Question: which biaxial strain in the (100) plane brings the maximum zone-centre phonon frequency without LO shift of ZnHgTeSe (Pmm2) to 168.47 cm⁻¹, within 0.50 cm⁻¹? We use PBE calculations in VASP 6.6.1 to find out. The available settings are -1, -0.5, 0, +0.5 and +1 %. No other values can be used.

First we calculate at 0 %. This gives 172.11 cm⁻¹. This is too high. One run does not show which way to go. So we make a second run at −1 %. It gives 177.09 cm⁻¹.

A linear estimate from the last two runs gives about +0.73 %. The nearest setting available is +0.5 %. There we get 168.81 cm⁻¹. We are close enough to 168.47 cm⁻¹ now, so we stop. In total we made three runs.